At which biaxial strain in the (0001) plane does the density of HfSnSe2S2 (P3m1) reach 6.5 g/cm³, within 0.1 g/cm³? We answer this with PBE+D3(BJ) calculations in GPAW. The available runs cover -4.5, -3, -1.5 and 0 %, and no other settings.

Our first run is at -3 %. The result is 6.3 g/cm³. At this point the result is too low, and stretching a crystal usually lowers its density. The search therefore continues with -4.5 %, which yields 6.5 g/cm³. That meets the target of 6.5 g/cm³ within the tolerance, and the search ends.